Which of these 10 crystals of space group Pmn2_1 has a minimum direct gap of 1.1 eV, to within 0.1 eV? We work through them one at a time with r2SCAN in VASP 6.6.1. The following table collects the mean nearest-neighbour distance of the candidates from earlier calculations.

| candidate | mean nearest-neighbour distance (Å) |
|---|---|
| AlHO2 | 1.356 |
| Zn2GaAgS4 | 2.322 |
| GaHO2 | 1.380 |
| TaNbO5 | 1.877 |
| Cu2HgSiTe4 | 2.586 |
| GaAlP2 | 2.364 |
| Cu2HgSiS4 | 2.232 |
| Cu3PSe4 | 2.315 |
| InHO2 | 1.432 |
| AlInAs2 | 2.494 |

For crystals of space group Pmn2_1, earlier results show a minimum direct gap that is mostly smaller where the mean nearest-neighbour distance is larger. We let this guide which candidate to try.

1. The first candidate is AlHO2. Its minimum direct gap comes out as 6.9 eV.
2. Too high. The next candidate is Cu2HgSiTe4, with a larger mean nearest-neighbour distance of 2.586 Å, and it gives 0.4 eV.
3. The linear estimate says a mean nearest-neighbour distance of about 2.454 Å. We pick AlInAs2, whose mean nearest-neighbour distance of 2.494 Å is the closest available, and obtain 1.1 eV.

This is close enough to the target of 1.1 eV, and the search ends with this crystal after three runs.